Determination of the biaxial strain in the (0001) plane at which Hf2TeSeS2 (P3m1) attains a given mean nearest-neighbour distance

For Hf2TeSeS2 (P3m1), the mean nearest-neighbour distance depends on the biaxial strain in the (0001) plane. The aim is to find the setting that gives 2.6468 Å within a tolerance of 0.0010 Å, and PBE+D3(BJ) calculations in VASP are used for this. The settings at which a calculation may be performed are restricted to -1.2, 0, +1.2 and +2.4 %.

A first run is made at -1.2 %, and a value of 2.6177 Å is obtained. It is known that stretching a crystal usually moves its atoms apart. With the current value too low, the setting is therefore moved to +1.2 %, and 2.6364 Å is obtained. A straight-line estimate from the last two runs gives approximately +2.5 %. The nearest possible setting, +2.4 %, is taken, and a value of 2.6467 Å results. The target of 2.6468 Å is thus met within the tolerance, and the search is complete after three runs.